Which of 8 crystals that contain cadmium has a transverse speed of sound of 2.4 km/s, within 0.1 km/s? To find out, we calculate the transverse speed of sound for one candidate after another with PBE in VASP.

We already have the mean atomic mass for all candidates, and it is listed here.

```
candidate  structure  mean atomic mass (u)
MgZnCdO3        P3m1                  41.7
CdHg2S3         P3m1                 101.6
MgCdS2           R3m                  50.2
ZnCd2S3        I-4m2                  64.4
MgCd2S3       P6_3mc                  57.6
CdHgTeS         Pmm2                 118.2
ZnCd3Se4       P-43m                  89.8
Mg3CdTe3S       Pmm2                  75.0
```

For crystals that contain cadmium, earlier results suggest that the mean atomic mass and the transverse speed of sound mostly move in opposite directions, so those with a higher mean atomic mass tend to have a lower transverse speed of sound. This guides the choice. Starting with Mg3CdTe3S, the transverse speed of sound is 1.9 km/s. Below target. A candidate with a lower mean atomic mass is taken: MgCdS2, mean atomic mass = 50.2 u, giving 2.3 km/s. This crystal therefore fulfils the search, which ends after two runs.